# Matching a target band gap within a set of crystals of space group R3m

The 8 candidates are crystals of space group R3m, and the aim is a band gap of 7.8 eV within 0.1 eV. Calculations use evGW0@r2SCAN in VASP, one candidate per run. Prior to these calculations, all structures had been relaxed with r2SCAN. The candidates, with their known mean atomic mass:

```
candidate	mean atomic mass (u)
MgGa2O4	32.54
GaInCdO4	51.56
MgGaInO4	38.98
AlGa2In2P5	55.09
InGaZnO4	44.85
ZnS	48.72
MgAl2O4	20.32
AlGa2In2As5	77.07
```

Earlier results for crystals of space group R3m show that those with a higher mean atomic mass mostly have a smaller band gap. This was used to guide the choice.

GaInCdO4 is calculated first. Its band gap comes out as 2.0 eV.

Below target, so the next candidate has a lower mean atomic mass: MgAl2O4 at 20.32 u, giving 7.8 eV.

This crystal matches the target, so the search is stopped. Total: two runs.